The aim was an electron affinity of 4.299 eV for CdGeN2 (Pna2_1), within 0.030 eV, by adjusting the thickness of a film with (010) faces. All runs were PBEsol calculations in the unnamed code. Bear in mind that the only settings available for runs are 3.4, 6.9, 10.3 and 13.7 Å.

Starting at 13.7 Å, I obtained 4.852 eV.

The first run used a setting at one end of the range, and its result was too high. That leaves only the settings on one side, so I tried 6.9 Å next, which gave 4.712 eV.

That was the right direction but not far enough. Continuing to 3.4 Å gave 4.308 eV.

This meets the target of 4.299 eV. The answer is therefore 3.4 Å, with 4.308 eV, found in three runs.